# Finding the biaxial strain in the (001) plane at which Si7Sn2C (Cm) reaches a target density

At which biaxial strain in the (001) plane does the density of Si7Sn2C (Cm) reach 3.54 g/cm³, within 0.01 g/cm³? This question is answered by calculations with r2SCAN in VASP. Calculations can be carried out only at the following settings: -2.4, -1.2, 0, +1.2 and +2.4 %.

We begin at 0 % and obtain 3.68 g/cm³. Because the current value is too high and stretching a crystal usually lowers its density, the setting is moved accordingly. The run at +1.2 % gives 3.61 g/cm³. The last two runs suggest, by a linear estimate, a setting of about +2.4 %. The closest one available is +2.4 %, and it yields 3.54 g/cm³. Since this is within the tolerance, the search is complete.

For reference, the following table summarises every run in the sequence in which it was performed.

| strain (%) | density (g/cm³) |
|---|---|
| 0 | 3.68 |
| 1.2 | 3.61 |
| 2.4 | 3.54 |